Among 10 crystals that contain indium, I looked for one with a formation energy of -0.6180 eV/atom to within 0.0300 eV/atom. The calculations were done with PET-OMAD-S in UPET 0.3.1, one candidate at a time.

Below, each candidate is listed with its mean atomic mass, which was known beforehand.

```
candidate    structure  mean atomic mass (u)
In5AgSe8         F-43m                    94
AlInBAs3          Imm2                    63
GaInS3            C2/m                    56
HfInCu2        Heusler                   105
In4AgAu2Sn3       Amm2                   132
In6Sb4AsP         P3m1                   107
Sc5InN6           P2/m                    35
Al5In2As6P          Cm                    60
InAg4Au2Sn        P3m1                   132
In4As3N          Pm-3m                    87
```

Earlier results for crystals that contain indium show that those with a higher mean atomic mass mostly have a higher formation energy, so I used that to guide the choice.

Starting with In6Sb4AsP, the result was -0.0828 eV/atom. The value is too high, so the next choice was In4As3N, whose mean atomic mass is lower at 87 u. It came out at 0.2756 eV/atom. Against the rule of thumb, In4As3N took the result further from the target. So the mean atomic mass is only part of the picture, and the search continues. Since the result is above the target, I moved to a lower mean atomic mass and took Sc5InN6 (35 u), which gave -1.7037 eV/atom. A straight line through the last two results puts the target at a mean atomic mass of about 64 u. Of the candidates left, AlInBAs3 comes nearest, at 63 u, and it gave 0.0024 eV/atom. The linear estimate from the last two results is a mean atomic mass of about 53 u. The remaining candidate nearest to that is GaInS3, at 56 u, and it gave -0.6267 eV/atom. That matches the target of -0.6180 eV/atom within the tolerance, so this is the crystal I was looking for. It took five runs to find it.